At which biaxial strain in the (0001) plane does the mean nearest-neighbour distance of TaNb2N3 (P-6m2) come to 2.214 Å, within 0.001 Å? This is answered with LDA in SIESTA. Runs are available only at 0, +0.75, +1.5 and +2.25 %.

The search starts at +0.75 %. This gives 2.207 Å. The next run uses +2.25 % and gives 2.222 Å. This choice follows from the last result, which was too low, and from the fact that stretching a crystal usually moves its atoms apart. By a linear estimate from the last two runs, the target lies at about +1.45 %. The next run is at +1.5 %, the closest setting. It gives 2.214 Å. This is within the tolerance. The search ends here.